Picking a candidate from crystals of space group Pmmm that contain selenium with a given volume per atom

We have 12 crystals of space group Pmmm that contain selenium and want the one whose volume per atom is 23.6 Å³, give or take 0.4 Å³. Each candidate is calculated separately with PBE in VASP. For each candidate the mean atomic mass is already available:

| candidate | mean atomic mass (u) |
|---|---|
| Cu3SeC | 56.3 |
| Mg2Sn2TeSe2S | 75.5 |
| Cd4Se3S | 89.8 |
| Sn2Pb2TeSe3 | 127.0 |
| Ge4TeSeS2 | 70.2 |
| Zn2Sn2TeSe3 | 91.6 |
| Cd2Sn2TeSe3 | 103.3 |
| Sn4Se3S | 93.0 |
| Pb2SeS | 131.4 |
| Hg2Sn2TeSe3 | 125.4 |
| Sr2Zr2Se3O3 | 64.3 |
| CaCuSeO | 49.6 |

Earlier results for crystals of space group Pmmm that contain selenium show that those with a higher mean atomic mass mostly have a larger volume per atom. That is a useful guide when choosing the next candidate. First up is Cd4Se3S, with a volume per atom of 23.0 Å³. Too low. A higher mean atomic mass should help, so Sn4Se3S is next, with a mean atomic mass of 93.0 u, and it gives 27.1 Å³. We are above the target, so I chose Zn2Sn2TeSe3, which has a lower mean atomic mass (91.6 u). The calculation gives 25.2 Å³. So the search ends without a hit. Going by the results so far and the rule that guided the search, the crystal we want should have a mean atomic mass between 89.8 u and 91.6 u, but none of the candidates left untried falls in that window. The closest we got was Cd4Se3S's, at 23.0 Å³, after three runs.